Determination of the strain along [001] under uniaxial stress that gives YNbCoAu (Amm2) a specified transverse strain

Calculations with r2SCAN in VASP are used to find the strain along [001] under uniaxial stress at which the transverse strain of YNbCoAu (Amm2) comes to 0.538 %, to within 0.050 %. Calculations are available only at -1.5, -0.75, +0.75 and +1.5 %.

The search begins at +0.75 %, where the result is −0.241 %. A crystal that is stretched in one direction usually shrinks across it, as is known. As the value so far is too low, the search continues with −0.75 %, which produces 0.262 %. The last two results, joined by a straight line, point to about −1.57 %. The nearest available setting is used, at −1.5 %, and gives 0.521 %. This lies within the tolerance, and no further runs are required.